Our task is to find, among 10 films with (110) faces, a crystal with an ionisation energy of 8.73 eV, within 0.07 eV. Each candidate is calculated in turn with r2SCAN, using VASP. The table below gives the band gap of every candidate, taken from earlier calculations.

```
candidate     crystal structure              film  band gap (eV)
InAs(110)           zinc blende             4.3 Å            1.9
HfNiGe(110)        half-Heusler            12.3 Å            0.2
PbSe(110)             rock salt             8.6 Å            1.4
LiGaSe2(110)              I-42d             8.3 Å            2.9
SiO2(110)                C222_1             4.3 Å            6.4
HfSnS4(110)                Imma             7.7 Å            1.2
CdZnS2(110)               I-42d             4.0 Å            2.8
SnC(110)            zinc blende  10.8 Å, H-capped            1.9
InN(110)            zinc blende            10.6 Å            0.6
NaNO2(110)                 Imm2            12.1 Å            2.8
```

Our choice is guided by earlier results for films with (110) faces, in which a larger band gap mostly went along with a higher ionisation energy.

1. We start with InAs(110), whose ionisation energy comes out as 5.32 eV.
2. As the last result is too low, we pick SiO2(110), whose band gap of 6.4 eV is larger, and find 8.77 eV.

For SiO2(110) we obtain 8.77 eV, which meets the target of 8.73 eV, and we stop after two runs.